Finding the biaxial strain in the (100) plane at which SiGe3O8 (Cmmm) reaches a target static permittivity

At which biaxial strain in the (100) plane does the static permittivity of SiGe3O8 (Cmmm) reach 14.92, within 0.09? This section answers the question with PBE calculations in VASP. Calculations are available only at 0, +0.5, +1 and +1.5 %.

The first run, at 0 %, gives 14.52. A value that is too low at the extreme setting of the range leaves only one direction open. The search continued with +1 % and obtained 15.53. A straight line through the previous two results crosses the target at about +0.40 %. Taking the nearest available setting, +0.5 %, yields 14.97. This satisfies the tolerance around the target 14.92, and the search concludes after three runs.

For reference, the runs described above are listed below in the sequence in which they were made.

| strain (%) | static relative permittivity |
|---|---|
| 0 | 14.52 |
| 1 | 15.53 |
| 0.5 | 14.97 |